This entry searches 11 crystals that contain lanthanum for one whose maximum zone-centre phonon frequency without LO shift is 127 cm⁻¹ to within 20 cm⁻¹. Candidates are calculated one after another with MACE-MPA-0, using MACE. Earlier calculations have already provided the volume per atom of every candidate, summarised in the table that follows.

| candidate | volume per atom (Å³) |
|---|---|
| LaSm (R-3m) | 35.45 |
| La2MoSbTe2 (P-4m2) | 30.15 |
| LaTi2FeO6 (I-42m) | 11.68 |
| LaIrGe3 (I4mm) | 20.31 |
| La2HfPbO6 (P4/mmm) | 15.56 |
| LaYTa2O8 (C2) | 13.35 |
| La2CuSi (P4/mmm) | 24.94 |
| LaSi2Ge2 (P-3m1) | 21.84 |
| LaGa2 (P6/mmm) | 24.18 |
| KLaZr2O6 (Pmm2) | 14.75 |
| LaGdCuO4 (I4mm) | 13.79 |

For crystals that contain lanthanum, earlier calculations indicate that where the volume per atom is larger, the maximum zone-centre phonon frequency without LO shift is mostly lower. This trend steers the search.

1. First to be calculated is La2CuSi, which comes out at 198 cm⁻¹.
2. To bring the result down, a crystal with a larger volume per atom is needed, and La2MoSbTe2, with a volume per atom of 30.15 Å³, gives 130 cm⁻¹.

The value is close enough to the target of 127 cm⁻¹, so the search ends with this crystal.